The aim is to find the biaxial strain in the (0001) plane at which the strain normal to the plane of Zr3Ge3N8 (R3) reaches 0.411 %, within 0.090 %. Calculations with PET-MAD-S 1.6 in UPET 0.3.1 are used to answer this. Calculations are available only at the settings -2, -1, +1 and +2 %.

The search begins at +1 %, where the result is −0.381 %.

It is established that a crystal that is stretched in a plane usually gets thinner across it. Since the value so far is too low, the search moved to −1 %, where the calculation gave 0.458 %. The result falls within the tolerance, which ends the search after two runs.